The task is to identify which of 12 crystals that contain hafnium has a formation energy of -1.662 eV/atom, within 0.100 eV/atom. The formation energy is calculated for one candidate at a time with PBEsol in Quantum ESPRESSO 7.5.

Known values of the mean atomic mass for the candidates are as follows.

| candidate | mean atomic mass (u) |
|---|---|
| BaZrHfPbO6 (I-4) | 71.0 |
| Hf3GeO8 (Pm-3m) | 61.3 |
| ZrHfCrN3 (P3m1) | 60.6 |
| BaSc2HfO6 (I-42m) | 50.2 |
| Hf2W2N5 (C2/m) | 88.3 |
| HfSn2N4 (P2_1/m) | 67.4 |
| HfTiGe2O6 (Amm2) | 46.8 |
| HfCoNiSi2 (Cccm) | 70.5 |
| HfSnO2 (P321) | 82.3 |
| SrHf2PbO6 (P4/mmm) | 74.8 |
| HfTaNbRu3 (P4mm) | 125.9 |
| BaSrHfTiO6 (Pmmm) | 54.7 |

The selection relies on a trend seen in earlier results for crystals that contain hafnium: those with a higher mean atomic mass mostly have a higher formation energy.

The first candidate is HfTaNbRu3, whose formation energy comes out as -0.406 eV/atom. The result lies above the target, so Hf2W2N5 is taken next because of its lower mean atomic mass of 88.3 u. It gives -1.144 eV/atom. Drawing a straight line through the two most recent results gives a mean atomic mass of roughly 61.9 u. Among those left, Hf3GeO8 (61.3 u) is nearest and yields -2.896 eV/atom. Using a linear estimate from the last two results, the target corresponds to a mean atomic mass of about 80.3 u. HfSnO2 is closest with 82.3 u, and its calculation yields -1.650 eV/atom. This crystal matches the target of -1.662 eV/atom within the tolerance. The search ends after four runs.